We sought the pressure at which the minimum direct gap of HgCdTe2 (P3m1) reaches 0.608 eV, within 0.010 eV. The minimum direct gap was calculated with HSE06 in PySCF. Before these calculations, the structures were relaxed with PBEsol. Only 0, 1, 2 and 4 GPa are available as settings for the runs.

At 0 GPa, the result is 0.376 eV. An extreme setting was tried first. It gave a value that was too low, which left settings on one side only. The second run, with 2 GPa, gave 0.500 eV. The linear estimate is 3.7 GPa. The nearest setting we can use is 4 GPa. It gives 0.604 eV. This meets the target within the tolerance. The search required three runs.